### Biaxial strain in the (10-10) plane needed for a given mean nearest-neighbour distance in InAgAu2Sn (P3m1)

At which biaxial strain in the (10-10) plane does InAgAu2Sn (P3m1) reach a mean nearest-neighbour distance of 2.794 Å, within 0.001 Å? Runs with PET-OMat-S in UPET 0.3.1 answer this. Runs are possible only at -2.4, -1.2, 0, +1.2 and +2.4 %.

Run 1: 0 %, result 2.813 Å. As stretching a crystal usually moves its atoms apart, a value that is too high calls for a step toward -1.2 %. That run gives 2.804 Å. Drawing a line through the last two results gives about -2.5 %. At -2.4 % the result is 2.794 Å. That meets the target of 2.794 Å within tolerance. Search closed after three runs.